The question is at which pressure the shortest interatomic distance of MoP (CsCl type) comes to 2.610 Å, within 0.002 Å. It was answered by calculations with PBE using the unnamed code. Only the values -2, -1, 0, 0.3, 0.7, 1.5, 3, 5, 7.5 and 10 GPa can be sampled in the calculations.

A first run was made at 0 GPa and gave 2.601 Å.

Because pressure usually brings the atoms closer together, a value that is too low indicates on which side the next setting should lie. Accordingly, -2 GPa was tried, with a result of 2.609 Å.

This result is within the tolerance, so the search was concluded.